**Selecting from crystals that contain yttrium by mean nearest-neighbour distance**

The task was to identify, among 10 crystals that contain yttrium, a crystal with a mean nearest-neighbour distance of 2.3718 Å ± 0.0400 Å. I calculated candidates one by one using PBE in Quantum ESPRESSO 7.5.

The candidates and their known mean atomic mass are as follows.

| candidate | structure | mean atomic mass (u) |
|---|---|---|
| YAl2Ga4AsN8 | I-4m2 | 38 |
| YScTi2O6 | P-3m1 | 33 |
| LaY3N4 | Pm-3m | 58 |
| Y6ScInN8 | C2/m | 50 |
| YCd2 | P6/mmm | 105 |
| Y2Sc3AlN6 | Cm | 35 |
| YN | P6_3/mmc | 51 |
| Y2SiGeO7 | Pm | 36 |
| La3Y | P6_3/mmc | 126 |
| BaYAs | I4/mmm | 100 |

I guide the choice by a trend seen in earlier results for crystals that contain yttrium: those with a higher mean atomic mass mostly have a larger mean nearest-neighbour distance.

I started with YCd2 and obtained 3.0215 Å. To bring the value down, I picked LaY3N4, with a lower mean atomic mass (58 u), and got 2.5102 Å. A straight line through the last two results puts the target at a mean atomic mass of about 45 u. Of the remaining candidates, Y6ScInN8 comes nearest (50 u), and it gave 2.3909 Å. That matches the target of 2.3718 Å within the tolerance, so this is the crystal I was after.